# Finding the thickness of a film with (100) faces at which VO2 (rutile) reaches a target surface energy

The question is at what thickness of a film with (100) faces the surface energy of VO2 (rutile) equals 0.77 J/m², give or take 0.01 J/m². Each run is a PBEsol calculation in the unnamed code. Keep in mind that runs are restricted to 4.5, 6.8, 9.1 and 11.3 Å.

At 4.5 Å, the result is 0.82 J/m². Too high on the first run, at the edge of the range. Only one direction is left to search. With 6.8 Å, the result is 0.77 J/m². Close enough to the target of 0.77 J/m². The search ends after two runs.